To find out at which biaxial strain in the (001) plane the volume per atom of Sr2TiO4 (I4/mmm) equals 13.287 Å³ to within 0.030 Å³, a series of r2SCAN calculations was run in VASP. Only the settings -3, -2, -1 and 0 % were available for the runs.

The first run, at 0 %, gives 13.664 Å³.

It is known that stretching a crystal usually gives it more volume. As the current value was too high, this pointed towards -2 %, and that run returned 13.304 Å³. This meets the target of 13.287 Å³ within the tolerance, which brought the search to an end.